Which of 12 crystals that contain tungsten has a formation energy of −0.4691 eV/atom, within 0.0500 eV/atom? We calculate the formation energy for one candidate at a time, with PBE in Quantum ESPRESSO. The volume per atom of every candidate is known from earlier calculations. Here they are.

| candidate | volume per atom (Å³) |
|---|---|
| VWN2 (P-6m2) | 9.5 |
| HfWN2 (Ama2) | 11.0 |
| Ti2WSiC2 (P6_3mc) | 12.0 |
| RuWO4 (P-42_1m) | 11.1 |
| Mn2AlW (Heusler) | 12.8 |
| PdW (P4/mmm) | 15.4 |
| Hf4WN5 (I4/mmm) | 11.4 |
| AlCoIrW (P4mm) | 13.4 |
| TiW2 (Fmmm) | 16.1 |
| TaW2N3 (P-62c) | 10.5 |
| WB (I4_1/amd) | 10.5 |
| Ti2VW3N6 (Imm2) | 9.8 |

Among crystals that contain tungsten, a larger volume per atom mostly goes with a higher formation energy. Earlier results show this. It guides our choice. Our first choice is HfWN2. The calculated formation energy is −0.9511 eV/atom. The result is too low. A crystal with a larger volume per atom should help. We choose AlCoIrW, at 13.4 Å³, and get −0.4196 eV/atom. This crystal meets the target of −0.4691 eV/atom. The search ends after two runs.